This search targets a formation energy of -0.387 eV/atom, within 0.060 eV/atom, among 9 crystals that contain tellurium. Each candidate is calculated separately with PBEsol in VASP.

The table lists each candidate with its known mean atomic mass.

```
candidate	mean atomic mass (u)
Pb7Te2S5 (C2/m)	133
Pb2TeS (Cm)	144
SrLaAgTeO6 (F-43m)	56
Ga2Cu2TeS3 (C2)	61
Ga3Te2S (P-3m1)	83
LaScCu2Te2O2 (P4mm)	75
AlAgTeS (C2)	74
K2LaScTe4 (C2/m)	97
Ga2Pt8Te (P4/mmm)	166
```

Among crystals that contain tellurium, previous calculations indicate that those with a higher mean atomic mass tend to have a higher formation energy. The search uses this trend.

Starting with Pb7Te2S5, we obtain a formation energy of -0.473 eV/atom. Since the value lies below the target, we choose Pb2TeS, a crystal with a higher mean atomic mass (144 u). It returns -0.422 eV/atom. After two runs, this crystal is identified as the one sought.